A search among crystals that contain sulfur for a chosen effective electron mass

Which of 11 crystals that contain sulfur has an effective electron mass of 0.246 mₑ, within 0.010 mₑ? To find out, I calculated the effective electron mass of the candidates one at a time with PBEsol+D3(BJ) in SIESTA.

The table below lists the minimum direct gap of each candidate, as known from earlier calculations.

\begin{tabular}{lr}
\hline
candidate & minimum direct gap (eV) \\
\hline
Zn6Cd2SeS7 (Cm) & 1.689 \\
MgCd3Se2S2 (R3m) & 1.008 \\
Li8S3O (Pm-3m) & 2.996 \\
SnS2 (Fd-3m) & 1.033 \\
Zn3HgSe2S2 (Pmm2) & 0.861 \\
Al2SeS (Cm) & 1.494 \\
In4TeSe2S (Pm) & 0.362 \\
LiCuS (half-Heusler) & 1.218 \\
Zn3Cd3Te5S (P3m1) & 0.581 \\
Mg6Cd2SeS7 (Cm) & 2.436 \\
Zn3Pb3Te5S (P3m1) & 1.215 \\
\hline
\end{tabular}

Among crystals that contain sulfur, a larger minimum direct gap has mostly gone together with a larger effective electron mass in earlier results, and this guided the search.

Starting with In4TeSe2S, I obtained an effective electron mass of 0.084 mₑ.

This value is too low. A larger minimum direct gap was called for, so I chose LiCuS, at 1.218 eV, which gave 0.210 mₑ.

A linear estimate from the last two results gives a minimum direct gap of about 1.463 eV. The closest remaining candidate is Al2SeS, with 1.494 eV, which gave 0.417 mₑ.

I regret that the search ended without finding a crystal that meets the requirement. By the rule that guided it and by the results obtained, the minimum direct gap of the wanted crystal should fall between 1.218 eV and 1.494 eV. No untried candidate lies in that interval. Of all the crystals computed, LiCuS came closest, with 0.210 mₑ.